The thickness of a film with (10-10) faces at which Sn3Se2S (P-3m1) reaches a set surface energy

At which thickness of a film with (10-10) faces does the surface energy of Sn3Se2S (P-3m1) come to 0.353 J/m², within 0.009 J/m²? The search answers this with MACE-MPA-0 calculations in MACE. Calculations are available only at 3.6, 7.2, 10.8 and 14.4 Å.

The search starts at 14.4 Å. The result is 0.173 J/m². A value that is too low came from the first run. That run used a setting at the end of the range. The remaining candidates all lie on one side. 7.2 Å comes next. The result is 0.209 J/m².

The last step went the right way but not far enough. The next run is at 3.6 Å, further on. It gives 0.353 J/m². This is within the tolerance. The search ends here.